A band gap of 0.862 eV, within 0.010 eV, is targeted for AlBP2 (R3m) by varying the biaxial strain in the (11-20) plane. All runs were made in GPAW with GLLB-SC. All structures were relaxed with PBEsol before these calculations were carried out. Calculations can be carried out at -1.5, -1, -0.5 and 0 % only.

The first run, at 0 %, gives 1.018 eV.

The first run was made at an extreme of the available settings, and its result was too high. Only settings on one side therefore remain, so -1 % was tried next. This gave 0.865 eV.

That lies within the tolerance, and no further runs were needed.